The aim here is to find the thickness of a film with (001) faces at which Li2AgSn2 (I4_1/amd) has a density of states near the Fermi level of 0.65 states/eV per atom, within 0.01 states/eV per atom. The calculations use PBE+D3(BJ) in GPAW 26.7.0. The crystal structures were relaxed with PBEsol before these calculations. Keep in mind that results exist only at 5, 9.9, 14.9 and 19.8 Å.

At 19.8 Å, the first result is 0.38 states/eV per atom.

At the end of the range, the first run gave a value that is too low. That leaves settings on one side only. Next is 9.9 Å, which gives 0.53 states/eV per atom.

The last step went the right way but not far enough, so the next run goes further, to 5 Å. It gives 0.64 states/eV per atom.

This is close enough to the target of 0.65 states/eV per atom, and the search ends after three runs.